At what share of Al replaced by Ga does the density of AlBPN (P-6m2) reach 3.17 g/cm³, within 0.06 g/cm³? Calculations with LDA in CP2K 2026.2 answer the question. The calculations could be run only at 0, 33.3, 66.7 and 100 %.

The first run, at 0 %, gives 2.45 g/cm³. The first result, from an end of the range, was too low. All remaining settings lie on one side of it. The next choice is 66.7 %. That run returns 3.20 g/cm³.

It lies within the tolerance of the target. No further run is needed. Interpolation between the runs suggests that 64.0 % would give exactly 3.17 g/cm³.